Which biaxial strain in the (001) plane gives the wanted strain normal to the plane for Pb6Te3SeS2 (Pmmm)

To find the biaxial strain in the (001) plane that gives Pb6Te3SeS2 (Pmmm) a strain normal to the plane of -0.5 % (within 0.1 %), I ran the unnamed code with r2SCAN at several settings. Keep in mind that the settings are limited to -1.5, -0.75, +0.75 and +1.5 %.

The first run, at +1.5 %, gave -1.0 %. The value so far is too low. We know that a crystal that is stretched in a plane usually gets thinner across it. So I tried -0.75 % next. It gives 0.5 %. A linear estimate from the last two runs puts the target near +0.75 %. I used +0.75 %, the closest setting available. The result was -0.5 %. This lies within the tolerance of the target. The search took three runs.